Among 9 films that contain fluorine, I look for an ionisation energy of 6.513 eV within 0.200 eV. Each candidate is calculated in turn with LAK in VASP. The geometries come from an earlier relaxation with PBEsol, not from the method used for the properties. The table gives the band gap of every candidate, as obtained in earlier calculations.

```
candidate,crystal structure,film,band gap (eV)
SnF2(111),fluorite,16.7 Å,3.4
Rb3Sr3Se2C3O7F3(11-20),–,"8 Å, Se at the surface",3.0
Ge4F(0001),–,"13 Å, H-capped, F at the surface",0.7
YOF(0001),R-3m,18.8 Å,5.3
NaAsF6(001),–,"8 Å, F at the surface",6.3
RbSrCO3F(11-20),–,"8 Å, O at the surface",4.0
Li2ZrF6(10-10),P-31m,8.6 Å,7.6
PbF2(010),Pnma,5.8 Å,4.9
Li4NF(001),I4_1/a,9.8 Å,0.9
```

Among films that contain fluorine, a larger band gap has mostly gone with a higher ionisation energy in earlier results, and I rely on this to choose among the candidates.

1. I start with Rb3Sr3Se2C3O7F3(11-20), whose ionisation energy comes out as 5.268 eV.
2. With the result below the target, I move to RbSrCO3F(11-20), whose band gap of 4.0 eV is larger. The calculation gives 5.653 eV.
3. From a linear estimate based on the last two results, I expect the target near a band gap of 6.2 eV. The nearest remaining candidate is NaAsF6(001), at 6.3 eV, which yields 10.502 eV.
4. A straight line through the last two results puts the target at a band gap of about 4.4 eV. Of the remaining candidates, PbF2(010) (4.9 eV) comes closest and gives 6.387 eV.

This crystal matches the target of 6.513 eV within the tolerance, so it is the one I was looking for. The search took four runs.